Calculations with PBEsol in GPAW are used to determine the biaxial strain in the (110) plane at which the density of YO (zinc blende) comes to 4.862 g/cm³, within a tolerance of 0.010 g/cm³. The calculations, however, can only be carried out at -2, -1, 0, +1 and +2 %, and at no other settings.

Starting at 0 %, we obtain 4.921 g/cm³.
The result up to this point is too high. It is known that stretching a crystal usually lowers its density, so the setting has to be shifted accordingly, and with +2 % the calculation gives 4.805 g/cm³.
From the last two points, a straight line hits the target at about +1.0 %. Running at +1 %, as close as the settings allow, yields 4.863 g/cm³.
This meets the target of 4.862 g/cm³ within the tolerance, and so the search is finished.

The following table brings together all of these runs and keeps them in the order in which they were made.

| strain (%) | density (g/cm³) |
|---|---|
| 0 | 4.921 |
| 2 | 4.805 |
| 1 | 4.863 |